### Which of the crystals of space group C2 has the wanted band gap

The question is which of 16 crystals of space group C2 has a band gap of 4.8 eV, within 0.2 eV. We calculate the band gap with LDA in Quantum ESPRESSO, one candidate at a time. Each candidate's formation energy is already known from earlier calculations, and the table shows them.

| candidate | formation energy (eV/atom) |
|---|---|
| Cu2NCl | 0.1393 |
| Si3Ge3N8 | −0.8697 |
| Mg2Ge2SbAs2P | −0.1971 |
| TaGaO4 | −2.6183 |
| W2MoSi3Ge3 | −0.2039 |
| ZrHf2Si2SnO12 | −3.0264 |
| Si11Sn | 0.0403 |
| TaNb2CN2 | −1.1608 |
| Si11Ge | 0.0024 |
| In3As2P | −0.2031 |
| Hf3Ge3N8 | −1.0341 |
| Si3SnO8 | −2.7313 |
| LaY2ScSi4O14 | −3.5608 |
| Sc2AlGa2InN6 | −1.0851 |
| Cu2BrN | 0.2379 |
| TeSe5 | −0.0010 |

So for crystals of space group C2, the earlier results suggest a rule: when the formation energy is higher, the band gap is mostly smaller. We use that to pick candidates.

First we calculate Si3Ge3N8. The result is 3.2 eV.

Since that's too low, we look for a lower formation energy. For TaGaO4 the formation energy is −2.6183 eV/atom, and the result is 3.3 eV.

The value is below the target, so we move to LaY2ScSi4O14, with its lower formation energy of −3.5608 eV/atom. It gives 4.7 eV.

This is close enough to the target of 4.8 eV, so the search can stop with this crystal.